At which share of N replaced by P does the lattice parameter a of Al2In3AsN4 (R3m) reach 7.02 Å, within 0.03 Å? We answer this with a series of r2SCAN calculations in VASP. Runs were possible at 0, 50, 87.5 and 100 % and at no other settings, which limits the question to these points.

The first run, at 0 %, gives 6.10 Å.

With the first run at a limit of the range and its value too low, the search could move in one direction only. It turned next to 50 %, and the result was 6.58 Å.

Drawing a straight line through the last two results places the target near 96 %. The run at 100 %, the nearest possible setting, gives 7.07 Å.

The target lies between the results at 50 % and 100 %, so the next run is at 87.5 %, between the two. It gives 6.94 Å.

No setting reached the target. The neighbouring settings 87.5 % and 100 % bracket 7.02 Å, but neither result falls within the tolerance. The closer of the two is 100 %, at 7.07 Å, and a straight line between the two results reaches the target at about 95 %.

For reference, the runs discussed so far are gathered below in the sequence in which they were performed.

| share replaced (%) | a (Å) |
|---|---|
| 0 | 6.10 |
| 50 | 6.58 |
| 100 | 7.07 |
| 87.5 | 6.94 |